This search runs through 10 crystals of space group R3 one at a time, calculating the effective hole mass with PBEsol in GPAW 26.7.0, until one gives 1.60 mₑ within 0.06 mₑ.

Previous calculations provide the following band gap for the candidates.

```
candidate	band gap (eV)
Ag6AsPO6	1.58
Sc2AlGaSe6	0.44
Li2WSnS6	0.53
SiGeSn2O6	1.98
Mg2Ge2N3Cl3	1.84
MnNiBi2O6	0.57
ScGa3O6	3.18
Al2S3	1.86
Ag6AsPS6	0.92
HfCd2SnO6	1.94
```

Earlier results for crystals of space group R3 show that those with a larger band gap mostly have a larger effective hole mass. This guides the choice of candidates.

Run 1: Li2WSnS6, with an effective hole mass of 0.42 mₑ. Since the value is below the target, the search moves to a larger band gap. ScGa3O6, at 3.18 eV, yields 1.96 mₑ. Above target, so the next candidate is SiGeSn2O6, with a smaller band gap of 1.98 eV. It gives 0.49 mₑ. Outcome: no crystal found. Taken together, the results and the search rule put the expected band gap between 1.98 eV and 3.18 eV. None of the candidates not yet computed falls in this interval. Closest value obtained: 1.96 mₑ, for ScGa3O6.